# Biaxial strain in the (001) plane and the in-plane stress of Si2GeSn (P-4m2)

The biaxial strain in the (001) plane is sought at which the in-plane stress of Si2GeSn (P-4m2) comes to 1.416 GPa, to within 0.300 GPa. Runs use PET-OMat-S with UPET. Calculations are available only at -2.4, -1.2, +1.2 and +2.4 %.

First run: −2.4 %, giving −2.740 GPa.

The current result is too low, and more stretching needs more tensile stress. The search therefore moves to +1.2 %. This gives 1.250 GPa.

This value is close enough to 1.416 GPa, so no further runs are needed. Total: two runs.